The aim is to find the biaxial strain in the (001) plane at which NaTi2BiO6 (P4mm) has an electronic permittivity of 6.207, within 0.005. Each run is an LDA calculation in VASP. The choice of setting is restricted to 0, +0.5, +1 and +1.5 %.

Run 1, at +1.5 %: 6.239.

The value from the first run, taken at a range limit, exceeds the target. The search continues on the one open side with +0.5 %, which gives 6.171.

A linear estimate from the last two runs puts the target near +1.03 %. The next run is at +1 %, the closest setting available, and gives 6.208.

This is within the tolerance, and the search ends after three runs.

For reference, the runs described so far, in the order they were made:

| strain (%) | electronic relative permittivity |
|---|---|
| 1.5 | 6.239 |
| 0.5 | 6.171 |
| 1 | 6.208 |